**Finding a crystal with a set maximum zone-centre phonon frequency without LO shift among crystals that contain lithium**

Among 10 crystals that contain lithium, which reaches a maximum zone-centre phonon frequency without LO shift of 691 cm⁻¹ to within 20 cm⁻¹? SIESTA 5.4.2 calculations with PBE, one candidate at a time, will tell. The volume per atom of each candidate is known from earlier calculations:

<table>
<tr><th>candidate</th><th>volume per atom (Å³)</th></tr>
<tr><td>LiPd2Ge (Heusler)</td><td>14.2</td></tr>
<tr><td>Li2TiF6 (P4_2/mnm)</td><td>11.1</td></tr>
<tr><td>LiWO3 (R-3c)</td><td>10.8</td></tr>
<tr><td>LiMgPtSn (F-43m)</td><td>17.3</td></tr>
<tr><td>LiAg2 (cubic Laves)</td><td>20.0</td></tr>
<tr><td>Li5As (R32)</td><td>16.4</td></tr>
<tr><td>Li2NiH4 (I4/mmm)</td><td>8.3</td></tr>
<tr><td>KLi2AuO2 (I4mm)</td><td>14.9</td></tr>
<tr><td>LiRuN (P6_3mc)</td><td>12.8</td></tr>
<tr><td>LiMgSb (half-Heusler)</td><td>22.2</td></tr>
</table>

Guide for the choice: in earlier results for crystals that contain lithium, the maximum zone-centre phonon frequency without LO shift was mostly lower where the volume per atom was larger.

Starting with LiAg2, the maximum zone-centre phonon frequency without LO shift comes out at 251 cm⁻¹. The value falls short of the target, so the next candidate has a smaller volume per atom. Li5As, at 16.4 Å³, gives 427 cm⁻¹. A straight line through the last two results puts the target at a volume per atom of about 11.0 Å³. Nearest among the rest is Li2TiF6 (11.1 Å³), which gives 686 cm⁻¹. It meets the target 691 cm⁻¹, and the search ends with this crystal.